Using GLLB-SC in GPAW, we go through 11 crystals that contain tungsten one by one, looking for an effective hole mass of 0.80 mₑ within 0.02 mₑ. The crystal structures used here had been relaxed beforehand with PBE+D3(BJ).

For each candidate, the band gap from earlier calculations is as follows.

\begin{tabular}{lrr}
\hline
candidate & structure & band gap (eV) \\
\hline
W2Se3S & P2/m & 1.272 \\
WMo3S8 & Pmm2 & 1.216 \\
WS2 & R3m & 1.381 \\
WMo2Se3S3 & Cm & 1.197 \\
W2Mo2TeSe6S & P3m1 & 0.453 \\
W3MoTe2Se6 & P3m1 & 0.971 \\
W4SeS7 & P3m1 & 1.170 \\
WMoSeS3 & Pm & 1.208 \\
W2Mo2SeS7 & Pm & 1.220 \\
W2Mo2TeSe7 & P3m1 & 1.004 \\
WMoSe2S2 & Pm & 1.187 \\
\hline
\end{tabular}

Past results for crystals that contain tungsten point the way: a larger band gap has mostly come with a smaller effective hole mass, and the choice follows from that.

First up is W2Mo2TeSe6S, with an effective hole mass of 1.22 mₑ. Being too high, this points towards a larger band gap. The candidate W3MoTe2Se6, with a band gap of 0.971 eV, gives 1.01 mₑ. The result is too high, so the next band gap should be larger. WMoSe2S2 has 1.187 eV. It gives 0.78 mₑ. This is the crystal we were looking for, so the search stops here.